Here the task is to pick, out of 10 crystals of space group P3m1, one whose band gap is 0.793 eV, within 0.040 eV. Each candidate is run separately with LDA (VWN) in FLEUR. For the structures themselves, a prior relaxation with PBE was used.

The mean atomic mass is already known for every candidate, as listed below.

```json
[
  {"candidate": "HfSi5C6", "mean atomic mass (u)": 33},
  {"candidate": "Y3GaN4", "mean atomic mass (u)": 49},
  {"candidate": "Cd6TeSe2S3", "mean atomic mass (u)": 88},
  {"candidate": "NiPt2Rh", "mean atomic mass (u)": 138},
  {"candidate": "TiCoNiSi6", "mean atomic mass (u)": 37},
  {"candidate": "TaMoCN", "mean atomic mass (u)": 76},
  {"candidate": "BaAlSiH", "mean atomic mass (u)": 48},
  {"candidate": "ZrTa4WC6", "mean atomic mass (u)": 89},
  {"candidate": "ZrSi5C6", "mean atomic mass (u)": 25},
  {"candidate": "NaGaSeS", "mean atomic mass (u)": 51}
]
```

Going by earlier results for crystals of space group P3m1, those with a higher mean atomic mass mostly have a smaller band gap. This guides which one to try.

Starting with NiPt2Rh, the result is 0.000 eV.

To bring the value up, TaMoCN is next, as its mean atomic mass is lower (76 u). The result is 0.000 eV.

Too low. Moving to a lower mean atomic mass, the next candidate is ZrSi5C6 at 25 u, giving 0.865 eV.

From a linear estimate, the target should be near a mean atomic mass of 29 u. Among the remaining crystals, HfSi5C6 (33 u) is closest and gives 0.929 eV.

Against expectation, HfSi5C6 lands further from the target, which shows that mean atomic mass isn't the only factor. Since the result is above the target, I picked Y3GaN4, with a higher mean atomic mass of 49 u, and got 0.779 eV.

This crystal matches 0.793 eV within tolerance, which ends the search.